This search goes through 10 crystals that contain hafnium to find a mean nearest-neighbour distance of 2.5775 Å, within 0.0300 Å. One candidate is calculated at a time, using PBE in CP2K 2026.2.

The mean atomic mass of every candidate is known beforehand:

| candidate | mean atomic mass (u) |
|---|---|
| BaHf2PbO6 (Pmm2) | 79.75 |
| ZrHfW2N4O4 (Cm) | 63.12 |
| HfVSe4 (P4/mmm) | 90.89 |
| Ba2ZrHfO6 (P4/mmm) | 64.04 |
| YHfCoNi (Pmc2_1) | 96.26 |
| HfSiSnO6 (P2) | 46.81 |
| HfSi3Ge2C2 (Cm) | 54.00 |
| HfNb2C3 (Immm) | 66.72 |
| Hf4AlNi4Sn (P4/m) | 109.44 |
| ZrHfNb2S8 (P2/m) | 59.33 |

Among crystals that contain hafnium, a higher mean atomic mass mostly goes with a larger mean nearest-neighbour distance, according to earlier results. The search uses this as a guide. The search starts with HfSiSnO6, which gives 1.7667 Å. Since the value is too low, YHfCoNi is chosen next for its higher mean atomic mass, 96.26 u. It gives 2.5958 Å. YHfCoNi gives 2.5958 Å, which meets the target. The search needed two runs.